**Tuning the band gap of Zn2AlGa3O8 (R-3m) by biaxial strain in the (0001) plane**

Here the biaxial strain in the (0001) plane is varied until the calculated band gap of Zn2AlGa3O8 (R-3m) lies within 0.01 eV of 5.20 eV. All runs use PBE0@PBE in GPAW. Structural relaxation was carried out earlier with PBEsol, and the relaxed structures served as input for these calculations. Runs are possible only at the following settings: -0.75, 0, +0.75 and +1.5 %.

Starting at +0.75 %, the workflow obtains 5.33 eV. This is too high, and a single run does not show which way the setting should move, so a second run follows at −0.75 %. It gives 5.45 eV. Since the last change moved the value away from the target, the setting is taken to the other side, to +1.5 %. The result there is 5.20 eV. With this, the target of 5.20 eV is met within the tolerance, and no further runs are needed.